For HfTi3O8 (P2/m), the aim is to find the biaxial strain in the (001) plane at which the in-plane stress comes to -7.50 GPa, within 0.70 GPa, using PBE calculations in Quantum ESPRESSO 7.5. Only the settings -2.4, -1.2, +1.2 and +2.4 % were available for the runs.

First, +1.2 % is tried, giving 3.72 GPa.

It is known that more stretching needs more tensile stress. With the present value too high, the next run therefore uses -1.2 %, which yields -3.73 GPa.

The last two runs, joined by a straight line, place the target at about -2.4 %. At -2.4 %, the nearest setting to that, the result is -7.45 GPa.

Since this result is close enough to the target of -7.50 GPa, the search ends.